The question is at which biaxial strain in the (0001) plane the volume per atom of SiC (P3m1) comes to 10.93 Å³, within 0.03 Å³. It is settled by PBE calculations run in VASP. The settings open to us are limited to -1.5, -0.75, 0, +0.75 and +1.5 %.

Starting at +1.5 %: 11.20 Å³. Next run: 0 %, chosen because the value is too high and stretching a crystal usually gives it more volume. It gives 10.91 Å³. This is within the tolerance, so the search ends.